**Screening crystals of space group R-3m that contain phosphorus for a chosen elastic constant C11**

The question in this part is which of 9 crystals of space group R-3m that contain phosphorus has an elastic constant C11 of 196.9 GPa, within 2.0 GPa, where the elastic constant C11 is calculated for one candidate at a time with PET-OMat-S in UPET 0.3.1.

From earlier calculations, the mean nearest-neighbour distance is available for every candidate, as shown in the following table.

| candidate | mean nearest-neighbour distance (Å) |
|---|---|
| Al2AsP | 2.5659 |
| CuPTe2 | 2.7879 |
| Ga2AsP | 2.6015 |
| In2AsP | 2.7962 |
| LuTaP2Cl2 | 2.5869 |
| Sn2PN | 2.5704 |
| Ni3Ag2P | 2.4232 |
| Zn6AsP3 | 2.4783 |
| Ba2PBr | 3.2932 |

For crystals of space group R-3m that contain phosphorus, earlier results indicate that a larger mean nearest-neighbour distance usually goes together with a lower elastic constant C11. This helped in deciding which candidate to try. The first calculation was done for In2AsP, and the result is 96.6 GPa. As this is too low, a crystal with a smaller mean nearest-neighbour distance was needed, so Ni3Ag2P (mean nearest-neighbour distance of 2.4232 Å) came next and gave 198.0 GPa. This meets the target of 196.9 GPa within the tolerance, so the search ends with this crystal after two runs.